We want to know at which thickness of a film with (11-20) faces the band gap of ZnCdO2 (R3m) comes to 0.653 eV, allowing 0.020 eV either way. PBEsol calculations in Quantum ESPRESSO will tell us. Keep in mind that runs exist for 5, 6.7, 8.4 and 10.1 Å only.

At 6.7 Å, the first calculation gives 0.885 eV.

We are above the target. To find out which direction helps, we run at 5 Å as well, which gives 1.059 eV.

That moved away from the target. We therefore turn around and try 8.4 Å, which gives 0.754 eV.

That moved toward the target, but not far enough. The next run is further on, at 10.1 Å, and gives 0.662 eV.

The result is within the tolerance, and the search is finished after four runs.

The table below lists all the runs described above, in the order in which they were made.

```
thickness (Å)  band gap (eV)
6.7                    0.885
5                      1.059
8.4                    0.754
10.1                   0.662
```